We want to find, among 13 crystals that contain cadmium, a crystal with a minimum direct gap of 4.5 eV, allowing 0.1 eV either way. The minimum direct gap is calculated one candidate after another with WC in SIESTA 5.4.2.

We begin with the mean atomic mass, already known for each candidate and collected in the table.

```
candidate    structure  mean atomic mass (u)
In2CdO4         spinel                    58
CdS           wurtzite                    72
CdSe       zinc blende                    96
ZnCd5Te6            R3                   116
Zn3CdTe4            Cm                   102
Zn3CdSeS3         P3m1                    60
Cd4TeSe3            Cm                   102
Zn3CdHgS5          R3m                    67
MgCdC2O6           R-3                    26
Li2ZnCdF6           R3                    31
Mg5Cd3S8          P222                    45
ZnCd3Se4         P-43m                    90
HfCd2SnO6           R3                    62
```

Earlier results for crystals that contain cadmium show that mean atomic mass and minimum direct gap mostly move in opposite directions, so that a higher mean atomic mass tends to go with a smaller value of minimum direct gap. We use this to guide the choice among the candidates.

We start with CdSe, for which the calculation gives 0.6 eV. Since the result is too low, we choose MgCdC2O6, whose mean atomic mass of 26 u is lower. The calculation gives 4.5 eV. With this result the search ends, since the crystal matches the target of 4.5 eV.